We have 12 crystals that contain magnesium and want the one whose formation energy is −0.83 eV/atom, within 0.08 eV/atom. Each candidate gets its own r2SCAN calculation in VASP 6.6.1, one after another. Here is the mean nearest-neighbour distance for each candidate, taken from earlier calculations:

```
candidate     structure  mean nearest-neighbour distance (Å)
Mg4Se3S           Pm-3m                               2.7000
Mg3Zn2CdO6           Cm                               1.9821
Mg2ZnAs2P4        P-42m                               2.4849
MgZnCd2S4          P3m1                               2.4401
Li4MgP2            R-3m                               2.4679
MgPd3            I4/mmm                               2.7716
MgAg2GeSe4        I-42m                               2.4753
MgO         zinc blende                               1.9735
MgGaCu2           I-4m2                               2.6686
Mg3Zn3P4          P-43m                               2.4940
MgSiAs2O8          Amm2                               1.7150
MgPd3        Cu3Au type                               2.7808
```

What guides the choice is a trend in earlier results for crystals that contain magnesium: where the mean nearest-neighbour distance is larger, the formation energy is mostly higher too.

1. First up is Mg2ZnAs2P4, which gives −0.07 eV/atom.
2. The value lies above the target. A crystal with a smaller mean nearest-neighbour distance should help, so Mg3Zn2CdO6 (1.9821 Å) is next, giving −2.20 eV/atom.
3. Since that is too low, MgAg2GeSe4, with a larger mean nearest-neighbour distance of 2.4753 Å, is next. Result: −0.53 eV/atom.
4. Drawing a straight line through the last two points, the target should sit near a mean nearest-neighbour distance of 2.3867 Å. The closest remaining candidate is MgZnCd2S4, at 2.4401 Å, which gives −1.03 eV/atom.
5. The value is too low. The next choice is therefore Li4MgP2, which has a larger mean nearest-neighbour distance of 2.4679 Å, and its result is −0.68 eV/atom.

Let me sum up where we are. The rule behind the search, together with the results in hand, narrows the mean nearest-neighbour distance of the crystal we need to the range from 2.4401 Å to 2.4679 Å. None of the remaining untried candidates sits inside it, so the search stops here. The closest value we saw was −0.68 eV/atom, and it belongs to Li4MgP2.